This search asks which share of Si replaced by As gives Ti3NbSi8 (Amm2) a lattice parameter b of 3.5166 Å, with a tolerance of 0.0020 Å. The answer comes from a series of calculations with PBEsol in VASP 6.6.1. Only 0, 3.12, 6.25 and 12.5 % are available as settings for the runs, and any answer must be chosen from among them.

To get started, we calculate at 6.25 % and obtain 3.5321 Å. That lies above the target, and one run alone cannot tell us the direction. A second run at 0 % gives 3.5156 Å. That result is close enough to the target, 3.5166 Å, and the search ends after two runs.